Biaxial strain in the (100) plane as a means of setting the maximum zone-centre phonon frequency without LO shift of WSi2 (I4/mmm)

For WSi2 (I4/mmm), the biaxial strain in the (100) plane is sought that yields a maximum zone-centre phonon frequency without LO shift of 459 cm⁻¹, with a tolerance of 1 cm⁻¹. Answers are obtained from PBEsol calculations carried out with VASP 6.6.1. The available runs are restricted to settings of -1.5, -1, -0.5 and 0 %.

The first run, at 0 %, gives 451 cm⁻¹. A result that is too low at the outermost setting leaves only one direction open. The subsequent run therefore used -0.5 %, for which the value was 459 cm⁻¹. With this result inside the tolerance, the search is complete after two runs in total.